Which share of Sr replaced by La brings the mean nearest-neighbour distance of SrCa (CsCl type) to 3.863 Å, within 0.010 Å? PBEsol calculations in the unnamed plane-wave code give the answer. We can run at 0, 25, 50, 75 and 100 % only.

The search starts at 25 %, which gives 3.822 Å. The result is too low. To find the direction, a second run is made at 0 %, which gives 3.893 Å. Between the neighbouring settings 0 % and 25 % the result crosses the target 3.863 Å, yet both miss the tolerance. 0 % is the closest, at 3.893 Å, and a straight line between the two results meets the target at roughly 11 %.